### Which biaxial strain in the (001) plane gives Zn5TeS4 (I-4m2) the wanted volume per atom

At which biaxial strain in the (001) plane does the volume per atom of Zn5TeS4 (I-4m2) reach 20.965 Å³, within 0.010 Å³? We answer this with PET-OMAD-S calculations in UPET. The available runs cover 0, +0.5, +1 and +1.5 % and no other settings.

A first run at 0 % returns 20.815 Å³. The current result is too low, and stretching a crystal usually gives it more volume. The next run therefore uses +0.5 % and yields 20.894 Å³. The last two runs, joined by a straight line, point to roughly +0.95 %. At +1 %, the nearest available setting, the result is 20.970 Å³. This lies within the tolerance of the target, so the search ends here.